The candidates are 11 crystals that contain mercury. The goal is a Fermi velocity of 11.12 ×10⁵ m/s, within 0.30 ×10⁵ m/s. We calculate the Fermi velocity of one candidate after another, with LDA (VWN) in FLEUR. The geometries used here were relaxed with another method, PBEsol. Each candidate's mean atomic mass is known in advance. It is given below.

```
candidate     structure  mean atomic mass (u)
HgSiBi2            P3m1                161.66
GaHg3            I4/mmm                167.87
CdHgO2           P4/mmm                 86.25
InHg2            I4/mmm                172.00
CdHgSb     half-Heusler                144.92
SrHg          CsCl type                144.11
MgHgSe2            R-3m                 95.71
CdHg3            I4/mmm                178.54
HgCdTe2            R-3m                142.05
TlHg          CsCl type                202.49
NiHg3        Cu3Au type                165.12
```

Earlier results for crystals that contain mercury show that a higher mean atomic mass mostly goes with a higher Fermi velocity. We use this to choose. First candidate: TlHg. Result: 11.51 ×10⁵ m/s. This is too high, so we need a lower mean atomic mass. CdHg3 has 178.54 u. Its result is 11.04 ×10⁵ m/s. The result meets 11.12 ×10⁵ m/s. This is the crystal we sought, found after two runs.